The study seeks the biaxial strain in the (010) plane at which PtIr7 (Cmmm) has an in-plane stress of 11.248 GPa, within 1.000 GPa. We run vdW-DF-C09 in SIESTA 5.4.2 to find it. Runs are available at -2.4, -1.2, +1.2 and +2.4 % and at no other setting.

The search begins at +1.2 %, which gives 6.567 GPa. It is known that more stretching needs more tensile stress. As the present result is too low, the search continues with +2.4 % and finds 11.879 GPa. The result lies within the tolerance, which ends the search after two runs. Interpolation between the calculated points gives about +2.26 % for exactly 11.248 GPa.